For K2TaCl6 (Fm-3m) I wanted the biaxial strain in the (110) plane at which the volume per atom reaches 27.074 Å³, within 0.030 Å³. I searched for it with r2SCAN calculations in VASP. The available settings are -1, -0.5, 0, +0.5 and +1 %. No runs are possible between or beyond these values.

I started at 0 %, which gave 26.706 Å³.
The value so far is too low. Since stretching a crystal usually gives it more volume, I moved to +0.5 %, which gave 26.885 Å³.
The last two runs put the target at about +1.03 % on a straight line. At +1 %, the nearest available setting, I got 27.068 Å³.
Since this lies within the tolerance, no further runs were needed. The search took three runs in total.